This section determines the share of In replaced by Al at which In4As3P (Amm2) has an estimated Vickers hardness of 4.66 GPa, to within 0.08 GPa, using PBEsol calculations in VASP. Only a fixed set of settings could be run, namely 25, 50, 75 and 100 %.

A first run at 50 % resulted in 5.08 GPa.

Too high a value and no indication of direction led to a second run, at 100 %, which yielded 6.19 GPa.

A straight line through the last two runs reaches the target at about 31 %. The nearest available setting is 25 %, and it gave 4.65 GPa.

The result meets the target of 4.66 GPa within the tolerance, which ended the search after three runs.